The question is which of 9 films that contain arsenic reaches an electron affinity of 3.7 eV, to within 0.1 eV. Each candidate is calculated separately with PBEsol, using GPAW 26.7.0. Each candidate's band gap is known from earlier calculations. The values are:

```
candidate        crystal structure                     film  band gap (eV)
MgGeAsP(11-20)                 R3m                    8.0 Å            0.4
Sb2AsS2(110)                  C2/m                   11.0 Å            0.3
Al7Sb2As5(110)                   –  14 Å, Sb at the surface            0.2
AlIn3As2P2(010)                 Cm                   10.4 Å            0.9
GaAlAs2(010)                Pmc2_1                    6.9 Å            1.3
AlInAsP(010)                    Cc                    4.1 Å            1.8
AlGa2SbAs2(010)               Imm2                    8.3 Å            0.7
PbSbAsO6(11-20)               P312                    5.1 Å            2.8
Cd2SbAs(010)                     –   8 Å, Sb at the surface            0.5
```

To decide which candidate to try, we use what is known about films that contain arsenic. Earlier results show that those with a larger band gap mostly have a smaller electron affinity.

Candidate 1 is AlIn3As2P2(010), with a calculated electron affinity of 4.3 eV. Too high. Following the rule of thumb, we pick AlInAsP(010), with a larger band gap of 1.8 eV. The result is 3.7 eV. This matches the target of 3.7 eV within the tolerance, so this crystal is the one we are looking for.